# Dependence of the volume per atom of Si4Ge5Sn (I-4m2) on biaxial strain in the (001) plane

Calculations with PBEsol in VASP serve to find the biaxial strain in the (001) plane that brings the volume per atom of Si4Ge5Sn (I-4m2) to 21.79 Å³, to within 0.05 Å³. Calculations are available only at -3.6, -2.4, -1.2 and 0 %, so the answer must be chosen from these settings.

A first calculation at -2.4 % yields 22.12 Å³. The value so far is too high. Since stretching a crystal usually gives it more volume, the next run uses -3.6 %, which gives 21.78 Å³. The target of 21.79 Å³ is thereby reached within the tolerance, after two runs in total. Interpolating between the calculated settings, 21.79 Å³ itself corresponds to roughly -3.56 %.